**Finding the pressure that gives NiRu3 (Immm) a chosen density**

This part searches for a value of the pressure that brings the density of NiRu3 (Immm) to 11.69 g/cm³. Results within 0.01 g/cm³ count as a match. The method is vdW-DF-cx, and the program is SIESTA 5.4.2. Runs are possible only at the following settings: 0, 1.5, 3 and 4.5 GPa.

The first run, at 1.5 GPa, gives 11.64 g/cm³. So far the result is too low. Since pressure raises the density, the next setting should be 4.5 GPa. The run with 4.5 GPa gives 11.75 g/cm³. Following a straight line through the last two points, the target lies near 2.9 GPa. The next run is therefore at 3 GPa. It gives 11.69 g/cm³. This is within the tolerance. The search is complete.